Calculations with PBE in CP2K are used to find the biaxial strain in the (001) plane at which the density of states near the Fermi level of NiPdPtRu3 (Pmm2) comes to 1.48 states/eV per atom, within 0.01 states/eV per atom. The choice is limited to -1, 0, +1 and +2 %, since these are the only settings at which runs can be made.

The search starts at 0 %, with a result of 1.52 states/eV per atom. This lies above the target. To see which way the value moves, a second run is made at +2 %, which gives 1.59 states/eV per atom. The last two results, joined by a straight line, reach the target at about -1.1 %. A run at -1 %, the nearest setting, gives 1.47 states/eV per atom. This is close enough to the target to fall within the tolerance, and the search finishes with three runs.

The table below lists every run described above, in the order in which it was made.

| strain (%) | DOS within 0.2 eV of the Fermi level (states/eV per atom) |
|---|---|
| 0 | 1.52 |
| 2 | 1.59 |
| -1 | 1.47 |